The minimum direct gap of Zr4HfO10 (I4/m) is to be brought to 3.51 eV, within 0.01 eV, by adjusting the biaxial strain in the (100) plane. Each run is a PBE calculation in the unnamed code. Calculations are available at the following settings only: 0, +0.5, +1 and +1.5 %.

The first calculation, at 0 %, yields 3.63 eV.

At the extreme setting used first, the value was too high. This leaves only the settings on one side to be tried. The run at +0.5 % gives 3.61 eV.

Further along in the same direction, at +1.5 %, the result is 3.45 eV.

Linear estimation from the last two runs suggests +1.13 %. Taking the nearest available setting, +1 %, one obtains 3.51 eV.

The search concludes at +1 %, where the value of 3.51 eV satisfies the target of 3.51 eV, after four runs.